Tuning the mean nearest-neighbour distance of SnSe2 (CdI2 type) through the biaxial strain in the (0001) plane

In this example we search for a value of the biaxial strain in the (0001) plane. At that value, the mean nearest-neighbour distance of SnSe2 (CdI2 type) should be 2.7460 Å, give or take 0.0030 Å. We use PBE+D3(BJ) in VASP 6.6.1 for every run. Only the following settings can be chosen for a run: -3, -1.5, 0, +1.5 and +3 %.

At 0 %, the first calculation yields 2.7314 Å.

The current value is too low. Here the physics helps, since stretching a crystal usually moves its atoms apart. The next setting is therefore +1.5 %. It gives 2.7475 Å. This value lies within the tolerance. The search ends after two runs.